## Band gap of PbTe (rock salt) as a function of thickness of a film with (110) faces

The thickness of a film with (110) faces at which the band gap of PbTe (rock salt) comes to 0.570 eV, within 0.020 eV, is sought. Calculations were performed with LDA in the unnamed code. No settings other than 4.5, 9, 13.5 and 18.1 Å were considered in the calculations.

The value obtained in the first run, at 13.5 Å, is 0.611 eV.

The result lies above the target. To find the direction, a second run is performed at 18.1 Å, which yields 0.565 eV.

This value lies within the tolerance, so the search was concluded after two runs.